I want to know at which number of layers the ionisation energy of WO2 (P6_3/mmc) comes to 6.457 eV, within 0.010 eV. To find out, I run LDA calculations in GPAW 26.7.0. For the structures themselves I relied on a prior relaxation with rev-vdW-DF2. For this question, I am limited to 1, 2, 3 and 4 layers.

A run at 2 layers comes first, and it yields 6.527 eV.

Since the result lies above the target and one run says nothing about the direction, I add a run at 3 layers, which gives 6.462 eV.

With this I have reached 6.457 eV within the tolerance, after two runs in all.